To find the pressure at which the heat capacity at 300 K of CaMg2Sb2 (P-3m1) comes to 23.46 J/(K·mol of atoms) within 0.04 J/(K·mol of atoms), we ran PET-OMAD-S calculations in UPET. The possible settings were 0, 2, 4, 6 and 8 GPa, and runs were restricted to these.

The first run, at 0 GPa, gave 24.14 J/(K·mol of atoms).
After the first run at the end of the range gave too high a value, the only settings left were on one side of it. We ran 2 GPa next. The result was 23.88 J/(K·mol of atoms).
The last two runs, joined by a straight line, pointed to about 5.2 GPa. The next run was at 6 GPa, the nearest available setting, and gave 23.48 J/(K·mol of atoms).
This was close enough to 23.46 J/(K·mol of atoms), which ended the search after three runs.

All runs described above are listed below in the order in which they were made.

| pressure (GPa) | isobaric heat capacity at 300 K (J/(K·mol of atoms)) |
|---|---|
| 0 | 24.14 |
| 2 | 23.88 |
| 6 | 23.48 |